**Pressure of MgS (rock salt) as a function of isotropic strain**

Using PBEsol in the unnamed plane-wave code, runs at several settings of the isotropic strain are made until the pressure of MgS (rock salt) lies within 0.40 GPa of -3.15 GPa. The available settings are limited to -3, -2.5, -2, -1.5, -1, -0.5, +0.5, +1, +1.5, +2, +2.5 and +3 %.

At +2.5 %, the first run yields -4.98 GPa. It is known that compressing the lattice raises the pressure. With the value so far too low, the search moves to +0.5 %, which yields -1.13 GPa. From a linear estimate through the last two points, the target lies at about +1.55 %. The run at the nearest available setting, +1.5 %, gives -3.19 GPa. The target value -3.15 GPa is reached within the tolerance, which ends the search.